For GaN (zinc blende), the pressure is sought at which the density comes to 6.18 g/cm³ (within 0.01 g/cm³). Calculations with Stillinger-Weber in LAMMPS 22 Jul 2025 were used for this. Runs can only be performed at the following settings: 0, 1.5, 3 and 4.5 GPa.

The initial run was done at 1.5 GPa and yields 6.10 g/cm³. The value so far is too low. Since pressure raises the density, the next run uses 3 GPa, which gives 6.14 g/cm³. From a straight line through the two most recent results, the target should be met near 4.5 GPa. The run was made at 4.5 GPa, the nearest possible setting, giving 6.18 g/cm³. That lies within the tolerance, and no further runs were needed.